### Finding the share of In replaced by Al that gives GaIn2As3 (Cc) a chosen formation energy

We want the formation energy of GaIn2As3 (Cc) to come to -0.39 eV/atom, within 0.01 eV/atom, and ask which share of In replaced by Al achieves this. The answer comes from PBEsol calculations in GPAW 26.7.0. The choice is restricted to 0, 25, 50, 75 and 100 %, since these are the only settings at which a run can be made.

We begin at 50 % and obtain -0.31 eV/atom. We are above the target, and one run cannot show the way. A second run, at 25 %, gives -0.27 eV/atom. The last step went the wrong way, so we turn to 100 %, on the other side. This gives -0.39 eV/atom. This is within the tolerance, and the search ends here after three runs.